The share of Si replaced by Hf at which Si3GeO8 (C2/m) reaches a given lattice parameter b

At which share of Si replaced by Hf does the lattice parameter b of Si3GeO8 (C2/m) reach 5.8239 Å, within 0.0400 Å? Calculations with PBEsol in VASP answer this. Calculations are available only at the following settings: 0, 33.3, 66.7 and 100 %.

A first calculation at 100 % yields 6.2731 Å.

The first run used a setting at one end of the available range, and its value came out too high. Only the settings on one side of it therefore remain, and the next is 66.7 %, which gives 6.0876 Å.

A straight line through the last two points meets the target at about 19 %. The nearest available setting, 33.3 %, yields 5.8249 Å.

This is close enough to the target, and no further run is needed.